The question here is which of the 9 crystals that contain hafnium comes to a band gap of 4.1 eV, to within 0.2 eV. Calculations are done one candidate at a time, with WC in Quantum ESPRESSO. The calculations use structures previously relaxed with a different method, r2SCAN. For reference, the mean atomic mass of every candidate is given below.

```
candidate	structure	mean atomic mass (u)
SrHf2PbO6	P4/mmm	75
HfTi2Pb3O9	P-3m1	69
Zr3HfO8	P-4m2	48
Zr3HfS8	P-4m2	59
Hf4CN3	R-3m	96
ZrHfMoN3	I4mm	68
Zr3HfSe8	P-4m2	90
KHf2BiO6	Amm2	70
ZrHfO4	Pc	56
```

Among crystals that contain hafnium, a higher mean atomic mass has mostly gone with a smaller band gap in earlier results. The search used this as a guide.

1. A first calculation for Hf4CN3 returns 0.0 eV.
2. As the result falls short of the target, the next candidate has a lower mean atomic mass. Zr3HfS8 (59 u) yields 0.8 eV.
3. Too low. Moving to a lower mean atomic mass, the search takes Zr3HfO8, at 48 u, which returns 4.1 eV.

The result lies within the tolerance, which makes this the crystal being looked for.